The search covers 11 crystals that contain germanium. The goal is an effective electron mass of 0.494 mₑ, within 0.010 mₑ. Each candidate is calculated in turn with r2SCAN in VASP 6.6.1. Before these calculations, all crystal structures had been relaxed with PBE.

For each candidate, the minimum direct gap is already known from earlier calculations. The values follow.

```
candidate,structure,minimum direct gap (eV)
GeSiO3,Amm2,3.31
GePb4Te2Se3,Cm,0.67
Sr2Si2GeO8,P4bm,3.97
ZrHfGe2O8,I-4m2,4.62
Mg4SiGeO8,C2/m,3.97
Si2Ge3SnN8,Pm,2.56
Mg2HfGeO6,R3,4.69
MgHg3Ge2Se8,C2,0.83
Zr3GeO8,Amm2,3.08
Mg2GeSnO6,R3,3.03
In2SiGeO7,Cm,2.92
```

In crystals that contain germanium, minimum direct gap and effective electron mass mostly rise together, according to earlier results. So a larger minimum direct gap points to a larger effective electron mass. This guides the choice.

The first calculation, for MgHg3Ge2Se8, gives 0.112 mₑ. This is below the target. A candidate with a larger minimum direct gap is needed, and Sr2Si2GeO8 (3.97 eV) is chosen. It gives 0.421 mₑ. The value is too low. So the next pick is ZrHfGe2O8, whose minimum direct gap is larger, at 4.62 eV. It gives 0.500 mₑ. This crystal meets the target of 0.494 mₑ. The search stops here.